This page tracks a search for the share of Si replaced by Sn that brings the density of Si (diamond) to 2.2 g/cm³ within 0.2 g/cm³, with each run done in VASP at the PBE level. Because runs can only be done at 0, 37.5, 50, 75 and 100 %, the question has to be settled at one of these settings.

At 100 %, the first calculation yields 5.3 g/cm³. Since the extreme setting we began with gave a value that was too high, the search could only proceed in one direction. Running 50 % next gave 4.4 g/cm³. That moved in the right direction without reaching the target, so we continue to 37.5 % and get 4.0 g/cm³. Since the last run approached the target without reaching it, we move on to 0 % and obtain 2.3 g/cm³. With that, the result sits within the tolerance of the target, and the search closes after four runs.